For CdPbS2 (Cm), the aim is a lattice parameter b of 3.8972 Å within 0.0030 Å, reached by varying the pressure. The runs use rev-vdW-DF2 in VASP 6.6.1. Calculations are available only at the settings 0, 0.5, 1 and 1.5 GPa.

The search begins at 0 GPa, where the result is 3.9369 Å.
It is known that pressure usually shortens the lattice parameters. As the result so far is too high, the search moves to 1 GPa, where the value is 3.8979 Å.
The target of 3.8972 Å is thereby met within the tolerance, and the search ends after two runs.